**Target maximum zone-centre phonon frequency without LO shift in crystals that contain antimony**

We look for a maximum zone-centre phonon frequency without LO shift of 171.9 cm⁻¹, within 10.0 cm⁻¹, among 11 crystals that contain antimony. Each candidate gets its own PBEsol calculation in the unnamed code. The table lists the mean atomic mass of each candidate, which is already known:

| candidate | structure | mean atomic mass (u) |
|---|---|---|
| GeSb2Se4 | I-4m2 | 90.3 |
| GaIn6Sb7 | R3 | 115.1 |
| GaSb | zinc blende | 95.7 |
| AlGaInSb3 | Cm | 96.1 |
| GeSb2S4 | I-4m2 | 63.5 |
| Li9BiSb2 | Immm | 42.9 |
| Sn3Sb | I-42d | 119.5 |
| Na2BiSbO4 | C2 | 55.1 |
| InSb | wurtzite | 118.3 |
| Ga2In5Sb7 | R3m | 111.8 |
| LiLuRhSb | F-43m | 101.6 |

Earlier results for crystals that contain antimony show that a higher mean atomic mass mostly goes with a lower maximum zone-centre phonon frequency without LO shift. This guides the choice among these candidates. The search begins with Ga2In5Sb7. The result is 201.1 cm⁻¹. The result is above the target, so we pick a crystal with a higher mean atomic mass. This is InSb, with 118.3 u. It yields 175.0 cm⁻¹. This is within the tolerance. The search is complete.